# Finding the strain along [100] under uniaxial stress that gives LaHfNO2 (I2_12_12_1) a chosen uniaxial stress

Calculations with r2SCAN in VASP 6.6.1 are used to find out at which strain along [100] under uniaxial stress the uniaxial stress of LaHfNO2 (I2_12_12_1) equals −2.802 GPa, within 0.300 GPa. Only the following settings are available for runs: -1, -0.5, +0.5 and +1 %.

At −0.5 %, the starting point, the result is −1.403 GPa. The value so far is too high. Since more stretching needs more tensile stress, the next setting should be −1 %. The run at −1 % gives −2.825 GPa. The value falls within the tolerance, so no further runs are needed. In all, the search took two runs.